Among 9 crystals of four elements, one with a minimum direct gap of 1.6 eV, within 0.1 eV, is sought. Candidates are calculated one at a time with PBE in GPAW. The table gives the mean atomic mass, already known, for every candidate.

\begin{tabular}{lrr}
\hline
candidate & structure & mean atomic mass (u) \\
\hline
BaSrZr2O6 & Amm2 & 50.3 \\
Mg3Zn5Se7S & Pm & 61.5 \\
YScTa2O8 & I-4 & 52.0 \\
CaMgAsI & Pmm2 & 66.6 \\
BaSrMg4Bi4 & P-3m1 & 115.8 \\
Li2NbSbO6 & R3 & 32.5 \\
SrAgSeCl & P4/nmm & 77.5 \\
Ca2MgTeO6 & Fm-3m & 32.8 \\
AlIn2As2P & I-4m2 & 72.9 \\
\hline
\end{tabular}

For crystals of four elements, earlier results link a higher mean atomic mass mostly to a smaller minimum direct gap. The search uses this to choose candidates.

1. First candidate: SrAgSeCl, giving 1.1 eV.
2. Too low, hence a lower mean atomic mass. CaMgAsI, at 66.6 u, gives 1.4 eV.
3. The last two results, joined by a straight line, reach the target at a mean atomic mass of about 59.3 u. Of the remaining crystals, Mg3Zn5Se7S with 61.5 u is closest. It gives 1.6 eV.

The value falls inside the tolerance, so the search stops with this crystal.